# Finding the biaxial strain in the (001) plane that gives CdTe (zinc blende) a chosen density

Which biaxial strain in the (001) plane gives CdTe (zinc blende) a density of 5.754 g/cm³, within 0.007 g/cm³? To find out, we calculate the density with PBEsol in VASP at several settings. The choice is restricted to -2, -1, 0, +1 and +2 %, since these are the only settings at which a run can be made.

At 0 %, the starting point, the result is 5.823 g/cm³. So far the value is too high. Physics gives a clear hint here: stretching a crystal usually lowers its density. Following that hint, we move to +1 % and obtain 5.788 g/cm³. By a straight-line estimate from the two latest runs, we need about +2.0 %. The closest setting is +2 %, which gives 5.756 g/cm³. This meets the tolerance, and no further runs are needed.

For reference, every run from the steps above is collected in the following table, in the order in which it was made.

```
strain (%),density (g/cm³)
0,5.823
1,5.788
2,5.756
```